# Biaxial strain in the (001) plane as a control parameter for the density of Zr2Ni (I4/mcm)

For Zr2Ni (I4/mcm), the biaxial strain in the (001) plane required to bring the density to 7.33 g/cm³, within 0.01 g/cm³, was established by a series of PET-OMAD-S calculations with UPET 0.3.1. Runs can be performed only at the settings 0, +1, +2 and +3 %, and no intermediate values are accessible.

A value of 7.55 g/cm³ resulted from the initial run at 0 %. The value obtained so far was too high. Since stretching a crystal usually lowers its density, the search moved to +1 %, which gave 7.48 g/cm³. A linear estimate from the previous two runs suggests +3.1 %. Accordingly, +3 % was chosen as the nearest available setting, yielding 7.33 g/cm³. This is within the tolerance, and the search was therefore ended.